PBE calculations in the unnamed code are used to find at which uniaxial strain along z the energy above the undeformed crystal of Ag2O (Pn-3m) equals 2.4 meV/atom, within 0.2 meV/atom. Calculations can be carried out only at the following settings: -3, -2.4, -1.8, -1.2 and -0.6 %.

A first run at -1.8 % yields 1.4 meV/atom.

It is known that the energy rises as the crystal is deformed further. With the current value too low, the search moves to -3 %, and the run returns 3.9 meV/atom.

Since the results at -3 % and -1.8 % bracket the target, -2.4 % is tried next and gives 2.5 meV/atom.

Here the result falls within the tolerance, which concludes the search.